The aim is to find, among 12 crystals with the cubic perovskite structure, a crystal with a shear modulus of 74.71 GPa, accepted within 4.00 GPa. Each candidate is calculated separately with PBEsol, using VASP.

Earlier calculations provide the formation energy for every candidate, as shown in the following table.

```
candidate	formation energy (eV/atom)
BaNaF3	-3.295
TiSnO3	-2.316
CsZnCl3	-1.501
TaClF3	-2.131
ZrSnO3	-2.416
SrSnO3	-2.306
TlPbI3	-0.628
CaTiO3	-3.216
YTiO3	-3.115
CuWO3	-1.327
CsSnI3	-1.106
SrMnO3	-2.354
```

The choice of candidates is guided by earlier results for crystals with the cubic perovskite structure: there, a higher formation energy mostly comes with a lower shear modulus.

The first crystal to be calculated is CuWO3, and the result is 40.95 GPa. Since the value is too low, a candidate with a lower formation energy is chosen next. This is TaClF3, whose formation energy is -2.131 eV/atom, and its result is 48.34 GPa. The result is below the target. The search therefore moves to a crystal with a lower formation energy, ZrSnO3 (-2.416 eV/atom), which gives 77.08 GPa. That meets the target of 74.71 GPa within the tolerance, and the search stops after three runs.